Share of K replaced by Rb as a means to set the volume per atom of K3TaO8 (I-42m)

At which share of K replaced by Rb does the volume per atom of K3TaO8 (I-42m) come to 15.6 Å³, within 0.1 Å³? This is answered with PBEsol in CP2K. Runs are available only at 0, 33.3, 66.7 and 100 %.

A first run is made at 66.7 %. The result is 16.2 Å³. The result is too high, but one run cannot show which way to move. A second run at 33.3 % gives 15.6 Å³. This meets the target of 15.6 Å³ within the tolerance. The search is complete.